**Cs4SnS4 (P-43m): adjusting share of S replaced by Te to reach a given band gap**

I ask at which share of S replaced by Te the band gap of Cs4SnS4 (P-43m) reaches 1.643 eV, within 0.060 eV, and answer it with r2SCAN calculations in VASP. Before these calculations I relaxed the crystal structures with a different method, PBEsol. I can only run calculations at the following settings: 0, 25, 50, 75 and 100 %.

At 50 % the result is 1.988 eV.

The value is above the target. A single run does not tell me the direction, so I try 75 % next and get 1.761 eV.

The change was in the right direction but too small, so I take 100 % next and obtain 1.619 eV.

This result lies close enough to 1.643 eV, and the search ends after three runs.

Exactly 1.643 eV would, by interpolation between the runs, lie at about 95.8 %.

All runs mentioned above appear in the following table in the order of their making.

| share replaced (%) | band gap (eV) |
|---|---|
| 50 | 1.988 |
| 75 | 1.761 |
| 100 | 1.619 |